**Screening of crystals that contain silicon for a target minimum direct gap**

This record covers a search among 16 crystals that contain silicon for a minimum direct gap of 6.1 eV within 0.2 eV. The minimum direct gap of each candidate was calculated individually, using r2SCAN in VASP. Structural relaxation had been done separately, with PBEsol.

Known values of the mean atomic mass for the candidates are tabulated below.

| candidate | structure | mean atomic mass (u) |
|---|---|---|
| YAlSi2O7 | C2 | 25.8 |
| SiO2 | P4_32_12 | 20.0 |
| Si5Ge7 | Cm | 54.1 |
| RuSi | P2_13 | 64.6 |
| MgSiAs2 | Pna2_1 | 50.6 |
| Cd2Si2Sb3P | C2 | 84.7 |
| Hf3Si3N8 | Pm | 52.3 |
| ZrSi5N8 | I-4 | 24.6 |
| SiGe | C2/c | 50.4 |
| ZrSi2GeO8 | Cmm2 | 29.0 |
| SnSiO4 | P6_3mc | 35.1 |
| Y2Si3N4O3 | P-42_1m | 30.5 |
| HfSiGeO6 | P1 | 41.7 |
| Mg2SiSnN4 | I-4 | 31.4 |
| Fe2Si3 | P-4c2 | 39.2 |
| TiSiC2 | P-4m2 | 25.0 |

Earlier results for crystals that contain silicon showed that those with a higher mean atomic mass mostly had a smaller minimum direct gap. This trend was used to choose the next candidate. Hf3Si3N8 was calculated first. Its minimum direct gap came out at 2.6 eV. Too low. The next candidate, SiO2, had a lower mean atomic mass (20.0 u) and gave 6.2 eV. The result met the target of 6.1 eV within the tolerance, so this was the crystal being sought.